This memo describes a search for the pressure at which B2PN (P-6m2) has a change in volume per atom of -5.14 %, within 0.40 %. Each run is a calculation with PBE+D3 in VASP 6.6.1. The available settings are limited to 1.5, 3, 4.5 and 6 GPa, and no runs are possible between or beyond them.

Starting at 6 GPa, the calculation gives -12.93 %.

The starting setting sat at the edge of what is available, and the value it produced is too low. That leaves only settings on one side. Running 3 GPa next gives -8.35 %.

A linear estimate from the last two runs puts the target at about 0.9 GPa. We run the nearest available setting, 1.5 GPa, and get -5.07 %.

With this result inside the tolerance, the search for -5.14 % is complete after three runs.

The table below lists every run described above, in the order in which they were carried out.

\begin{tabular}{lr}
\hline
pressure (GPa) & change in volume (\%) \\
\hline
6 & -12.93 \\
3 & -8.35 \\
1.5 & -5.07 \\
\hline
\end{tabular}